We look for the pressure that gives Ga2InAs3 (Imm2) a density of 5.57 g/cm³, to within 0.01 g/cm³. Each run is an LDA calculation in SIESTA 5.4.2. The choice of settings is fixed. Calculations can be done at 0, 0.5, 1, 1.5 and 2 GPa, and at no other values.

Run one is at 0 GPa. It yields 5.49 g/cm³. We know that pressure raises the density. The current value is too low. This points to 0.5 GPa as the next setting. The result is 5.53 g/cm³. A straight line through the last two runs reaches the target near 1.00 GPa. The closest available setting is 1 GPa. It gives 5.57 g/cm³. This is within the tolerance. The search ends.

The next table collects the runs described above. Their order is the order in which they were made.

```
pressure (GPa)	density (g/cm³)
0	5.49
0.5	5.53
1	5.57
```